Goal: find the pressure at which the lattice parameter c of SiGeSn2 (P-4m2) is 5.890 Å, give or take 0.008 Å. The calculations are done with GFN1-xTB in tblite 0.8.0. The available settings are 0, 1.5, 3, 4.5 and 6 GPa, and no others can be run.

At 0 GPa, the first calculation gives 6.023 Å. Given that pressure usually shortens the lattice parameters, and with the last value too high, the search moves on to 1.5 GPa. That run gives 5.976 Å. From a straight line through the last two points, the target should be at roughly 4.2 GPa. At 4.5 GPa, the nearest setting, we get 5.893 Å. The target of 5.890 Å is met within the tolerance, and the search ends here.